Identifying a crystal with a prescribed band gap among crystals that contain silicon

Among 16 crystals that contain silicon, one with a band gap of 4.211 eV within 0.200 eV is sought. Candidates are calculated one after the other with RPBE using VASP 6.6.1. Prior to these calculations, the crystal structures were relaxed with PBEsol.

Values of the mean atomic mass, available beforehand for every candidate, are collected in the table below.

| candidate | mean atomic mass (u) |
|---|---|
| ZnSiO3 (Imm2) | 28.29 |
| TaSiC2 (R3m) | 58.26 |
| ZnSiAs2 (I-42d) | 60.83 |
| HfNiSi (half-Heusler) | 88.42 |
| Al2SiO5 (P-1) | 20.26 |
| SiGe3Pb2 (Cm) | 110.06 |
| Hf3Co3SiGe2 (P-6) | 98.40 |
| SiGeO4 (P2_1) | 27.45 |
| MnCrIr6Si8 (R3) | 92.81 |
| WSiO5 (Pm) | 41.70 |
| HfTiSi4 (Amm2) | 56.45 |
| CoNiIrRuSi8 (Pmm2) | 52.97 |
| TiPtSi2 (Pmn2_1) | 74.78 |
| Si7Sn5 (Cm) | 65.85 |
| CsAlSiO4 (Pna2_1) | 36.00 |
| Ge2SiN4 (P2_1/m) | 32.77 |

In selecting candidates, use is made of the observation, based on earlier results for crystals that contain silicon, that a higher mean atomic mass is mostly associated with a smaller band gap. Starting with HfNiSi, the calculated band gap is 0.708 eV. Since the result falls short of the target, the next candidate is chosen with a lower mean atomic mass. This is WSiO5, with a mean atomic mass of 41.70 u, and its calculation yields 2.731 eV. The result is below the target, which points to a crystal with a lower mean atomic mass. For Al2SiO5, with a mean atomic mass of 20.26 u, the value obtained is 5.786 eV. A straight line through the last two results places the target at a mean atomic mass of about 31.31 u. Of the remaining candidates, Ge2SiN4 comes nearest, with 32.77 u, and it gives 2.991 eV. The straight line defined by the last two results reaches the target at a mean atomic mass of approximately 27.31 u. The next calculation is therefore made for SiGeO4, whose mean atomic mass of 27.45 u is closest, and gives 4.114 eV. With this result, the crystal sought has been found, the target of 4.211 eV having been met after five runs.